At which biaxial strain in the (0001) plane does the birefringence of LaCl3 (P6_3/m) come to 0.088, within 0.001? Calculations with PBEsol in VASP answer this. Only the settings -2.4, -1.6, -0.8 and 0 % are available for this search.

The first run, at -1.6 %, gives 0.085. That falls short of the target. To learn which way to go, a second run at -2.4 % follows and returns 0.082.

By a linear estimate from the last two runs, the target lies at about -0.80 %. At the nearest setting, -0.8 %, the result is 0.088. This lies within the tolerance, so the search stops here.

All runs appear below in the sequence in which they were carried out.

```
strain (%),"birefringence, extraordinary less ordinary index"
-1.6,0.085
-2.4,0.082
-0.8,0.088
```